At which biaxial strain in the (0001) plane does PdTe2 (CdI2 type) reach a product of resistivity and mean free path of 13.2 ×10⁻¹⁶ Ω m², within 0.1 ×10⁻¹⁶ Ω m²? We settle this with PBEsol calculations done in the unnamed plane-wave code. The available settings are 0, +1, +2 and +3 %, and any answer must come from this list.

At 0 %, the starting point, the result is 12.5 ×10⁻¹⁶ Ω m². The first run already used the setting at the end of the range, and its value came out too low. Only settings on one side remain, so the next run used +2 %, which gave 12.7 ×10⁻¹⁶ Ω m². We are closer but not there yet, so we continued in the same direction to +3 %. It gives 13.2 ×10⁻¹⁶ Ω m². That result falls inside the tolerance, and the search ends after three runs.